## Finding the strain along [110] under uniaxial stress that gives ScInN2 (P4/mmm) a target mean nearest-neighbour distance

The aim of this search is to find the strain along [110] under uniaxial stress at which the mean nearest-neighbour distance of ScInN2 (P4/mmm) reaches 2.261 Å, within 0.003 Å. The question is answered with SevenNet-l3i5+D3(BJ) calculations in SevenNet. Runs can be carried out only at -3, -2, -1 and 0 %, so the answer has to be found among these settings.

The search begins at 0 %, where the result is 2.284 Å.

Stretching a crystal usually moves its atoms apart, as is known from physics. With the current value too high, this fixes the side on which the next setting lies, and -1 % was therefore run. Its result was 2.261 Å. With this result the target of 2.261 Å is met within the tolerance, and the search ends.